The aim is a minimum optical phonon frequency of 248.68 cm⁻¹ (tolerance 0.40 cm⁻¹) for LiFeP (P4/nmm), to be reached by varying the strain along [001] under uniaxial stress. Calculations use r2SCAN in the unnamed plane-wave code. Only the settings -3, -1.5, 0, +1.5 and +3 % are admissible for the calculations.

A first calculation at 0 % returns 246.63 cm⁻¹.

Too low, but a single point leaves the direction open, so a second run follows at +3 %. It yields 242.25 cm⁻¹.

Linear estimation from the two latest runs gives about -1.4 %. The nearest available setting is -1.5 %, which returns 248.78 cm⁻¹.

No further adjustment is required, as this result meets the tolerance.